In this part I wanted to find out at which biaxial strain in the (0001) plane the density of Sc2TeSe (P3m1) reaches 5.206 g/cm³, within 0.010 g/cm³. To answer this I ran calculations with PBE+D3(BJ) in the unnamed code. Only -1.6, -0.8, 0, +0.8 and +1.6 % could be used as settings in my runs.

At 0 %, where I began, the value came out as 5.159 g/cm³. The value so far was too low. Since stretching a crystal usually lowers its density, I moved to -0.8 %, which gave 5.208 g/cm³. The result is within the tolerance, which ended the search after two runs.